Picking out one of the crystals that contain rhenium by its minimum direct gap

Which of these 11 crystals that contain rhenium has a minimum direct gap of 4.3 eV, within 0.1 eV? I calculated the minimum direct gap one candidate at a time with PBEsol in Quantum ESPRESSO.

From earlier calculations, the volume per atom of each candidate is already known:

\begin{tabular}{lrr}
\hline
candidate & structure & volume per atom (Å³) \\
\hline
Ca2LiReO6 & Fm-3m & 11.1 \\
CsReO4 & I4\_1/amd & 21.2 \\
RbReO4 & I4\_1/a & 18.7 \\
Li2IrReO6 & R3 & 9.8 \\
Ba2LiReO6 & Fm-3m & 13.2 \\
NaAuRe2O8 & I-4 & 13.7 \\
CsReN2F2 & C2/c & 18.6 \\
Sr2LiReO6 & Fm-3m & 11.9 \\
CuAuRe2O8 & I-4 & 12.9 \\
NaReO4 & I4\_1/a & 13.9 \\
LiAuRe2O8 & I-4 & 13.1 \\
\hline
\end{tabular}

Past results on crystals that contain rhenium point one way. A larger volume per atom usually comes with a larger minimum direct gap, and that helps decide what to try.

1. Starting with Ca2LiReO6, the calculated minimum direct gap is 1.8 eV.
2. The result is below the target, so the next candidate should have a larger volume per atom. CsReN2F2 has 18.6 Å³ and comes out at 1.2 eV.
3. With CsReN2F2, the result moved off target despite its volume per atom. The search goes on. Since the value is too low, the search moves to a larger volume per atom. For CsReO4, with 21.2 Å³, 4.3 eV is obtained.

So this crystal is the one, and no further candidates need checking.